Target density of states near the Fermi level: a search among crystals that contain gallium

Search over 10 crystals that contain gallium. Target density of states near the Fermi level: 0.34 states/eV per atom within 0.01 states/eV per atom. Each candidate is a separate r2SCAN+D3(BJ) calculation in GPAW 26.7.0. Geometry relaxation was done separately, using PBE. Already available for all candidates: the mean atomic mass.

```json
[
  {"candidate": "Ga2SbP (P3m1)", "mean atomic mass (u)": 73.05},
  {"candidate": "AlGa3As2N2 (P3m1)", "mean atomic mass (u)": 51.75},
  {"candidate": "LaGa2 (P6/mmm)", "mean atomic mass (u)": 92.79},
  {"candidate": "AlGaAsN (R3m)", "mean atomic mass (u)": 46.41},
  {"candidate": "GaCuBTe4 (I-4)", "mean atomic mass (u)": 93.50},
  {"candidate": "Ga2AgAu (Heusler)", "mean atomic mass (u)": 111.07},
  {"candidate": "GaSbAsN (Pmm2)", "mean atomic mass (u)": 70.10},
  {"candidate": "Ga3As2N (P3m1)", "mean atomic mass (u)": 62.17},
  {"candidate": "GaSbP2 (P-4m2)", "mean atomic mass (u)": 63.36},
  {"candidate": "GaInSbAs3 (P3m1)", "mean atomic mass (u)": 88.51}
]
```

Known trend for crystals that contain gallium: mean atomic mass and density of states near the Fermi level mostly rise together. The choice of candidates follows this.

First: Ga2SbP. Result: 0.03 states/eV per atom. The result is below the target. Ga2AgAu has a higher mean atomic mass (111.07 u) and is tried next. It gives 0.35 states/eV per atom. This crystal fits. The search is complete after two runs.